Here we look for a crystal among 15 crystals that contain phosphorus with a shear modulus of 20.5 GPa, within 2.0 GPa, calculating the shear modulus with SevenNet-0 in SevenNet candidate by candidate. For each candidate, the formation energy is known from earlier calculations:

| candidate | structure | formation energy (eV/atom) |
|---|---|---|
| Li2Mg2PN | R3m | -0.612 |
| CuPTe2 | P-4m2 | 0.074 |
| KP2 | cubic Laves | 0.052 |
| LaYP2O8 | I-4m2 | -3.051 |
| In6SbAs4P | Cm | -0.199 |
| Ga2In3P5 | R3m | -0.269 |
| SrLi2MgP2O8 | P-3 | -2.666 |
| AlGaInP3 | P3m1 | -0.406 |
| AlGaPN | Pmm2 | -0.452 |
| Nb6PC5 | P-31m | -0.426 |
| Co2As2PCl | P2_1 | -0.324 |
| Mo4BP2C | P-3m1 | -0.525 |
| Ta5P6 | P6_3/mcm | -0.815 |
| Ga5Sb2AsP2 | Cm | -0.264 |
| Nb2AsP | Imm2 | -0.784 |

For crystals that contain phosphorus, earlier results point to a simple pattern: the formation energy and the shear modulus tend to move in opposite directions. A higher formation energy mostly means a lower shear modulus, and the choice follows from that.

The first candidate is Ta5P6, and its shear modulus comes out as 31.6 GPa.

That is too high, so the next candidate has a higher formation energy: In6SbAs4P, with -0.199 eV/atom. It gives 15.4 GPa.

Drawing a straight line through the two latest results, the target should lie near a formation energy of -0.393 eV/atom. The closest remaining candidate is AlGaInP3 (-0.406 eV/atom), which yields 29.1 GPa.

A linear estimate from the last two results points to a formation energy of about -0.276 eV/atom. Ga2In3P5, at -0.269 eV/atom, is the nearest of those left, and its result is 26.6 GPa.

Since the result is above the target, a crystal with a higher formation energy comes next. Ga5Sb2AsP2, at -0.264 eV/atom, gives 21.9 GPa.

The result falls within the tolerance, so this crystal is the answer and no more candidates need checking.